Question: at which pressure does the minimum direct gap of PaRbF6 (Cmme) come to 4.221 eV, within 0.005 eV? I answer it with LDA calculations in VASP 6.6.1. The geometries come from an earlier r2SCAN+D3(BJ) relaxation. Runs are possible at 0, 2.5, 5 and 7.5 GPa only.

First run, at 5 GPa: 4.146 eV. Below the target. To find the direction, I add a run at 7.5 GPa. It gives 4.082 eV. A straight line through the last two runs reaches the target at about 2.1 GPa. The nearest setting available is 2.5 GPa, which gives 4.211 eV. Closer, not there yet. I continue to 0 GPa and get 4.236 eV. No setting meets the tolerance. The target lies between the results of 0 GPa and 2.5 GPa, but neither is close enough. The closer one is 2.5 GPa, with 4.211 eV. A straight line between the two results reaches 4.221 eV at about 1.5 GPa.